# Identifying a candidate with the required density among crystals of space group R-3m

This section searches 12 crystals of space group R-3m for one with a density of 5.837 g/cm³ within 0.200 g/cm³. Each candidate's density is calculated in turn with r2SCAN, using the unnamed code. The table below lists the known mean atomic mass of each candidate.

```
candidate   mean atomic mass (u)
Hf2AlN                      99.5
NaYSe2                      67.5
Hg2PBr                     128.0
Mg4Cd3O7                    39.0
Al2Ga2CoAu                  74.9
ScAuO2                      68.5
Co3Pd2Si10                  44.7
HfTi4N5                     44.0
CuPdO2                      50.5
Pb2SeS                     131.4
MgIn3                       92.2
Cu                          63.5
```

Among crystals of space group R-3m, a higher mean atomic mass has mostly gone with a higher density in earlier results. This trend is used to choose which candidate to try.

The search starts with MgIn3, which gives 6.298 g/cm³. This is too high, so a crystal with a lower mean atomic mass comes next: ScAuO2, whose mean atomic mass is 68.5 u. It gives 8.240 g/cm³. Contrary to expectation, ScAuO2 takes the value further from the target, which shows that the mean atomic mass does not determine everything. The search goes on. With the value above the target, a candidate with a lower mean atomic mass is needed, and Mg4Cd3O7 (39.0 u) gives 5.944 g/cm³. With this the search is complete after three runs: this is the crystal required.